Screening crystals of space group I4_1/amd for a specified phonon-limited resistivity at 300 K

Among 12 crystals of space group I4_1/amd, we seek a phonon-limited resistivity at 300 K of 53.92 μΩ cm, allowing a deviation of 2.00 μΩ cm. Calculations with PBEsol in the unnamed code proceed one candidate at a time.

For each candidate, the Drude plasma energy is already known from previous calculations. The table collects these values.

| candidate | Drude plasma energy (eV) |
|---|---|
| Si | 10.7 |
| PtRh | 8.1 |
| LiAg | 6.8 |
| LaGa2 | 3.8 |
| Sc2O | 3.0 |
| LaSi2 | 5.3 |
| TiAl | 2.8 |
| TaB2 | 8.8 |
| Sn | 9.1 |
| MoB2 | 7.2 |
| NbAl | 4.2 |
| SrSi2 | 3.6 |

The choice of the next candidate follows a trend seen in earlier results for crystals of space group I4_1/amd: a higher Drude plasma energy mostly comes with a lower phonon-limited resistivity at 300 K.

We take LiAg first and obtain a phonon-limited resistivity at 300 K of 6.14 μΩ cm. The value lies below the target. We therefore choose Sc2O, with a lower Drude plasma energy of 3.0 eV, and obtain 54.87 μΩ cm. This is the crystal the search looks for, and the search ends after two runs.